Step by step: choosing the pressure for a wanted lattice parameter a in Cd2PbTe2Se (Imm2)

In this example, the question is at which pressure the lattice parameter a of Cd2PbTe2Se (Imm2) reaches 4.3293 Å, within 0.0100 Å. To answer it, we run calculations with PBEsol in VASP 6.6.1. You cannot pick any value you like here. Runs are possible at 0, 2, 4 and 6 GPa, and at no other settings.

As a first run, we take 0 GPa. This gives 4.5297 Å.

So far the value is too high. Since pressure usually shortens the lattice parameters, the next setting should lie on the side this points to, so we try 4 GPa. It gives 4.3325 Å. This result is close enough to the target of 4.3293 Å, and the search stops here after two runs.